Runs with PBEsol in VASP determine at which biaxial strain in the (0001) plane the maximum atomic spin moment of LiVF3 (R-3) comes to 2.31 μB, within 0.01 μB. No settings other than -1, -0.5, 0, +0.5 and +1 % are available for runs.

The first run, at 0 %, gives 2.29 μB. Too low. With one run the direction is unknown, so a second run is made at -1 %: 2.23 μB. By a straight line through the last two runs, the target lies near +0.33 %. At +0.5 %, the nearest available setting, the result is 2.31 μB. The result is within the tolerance, and the search stops.

The table below gives every run in order of execution.

```
strain (%),max. spin moment of an atom (μB)
0,2.29
-1,2.23
0.5,2.31
```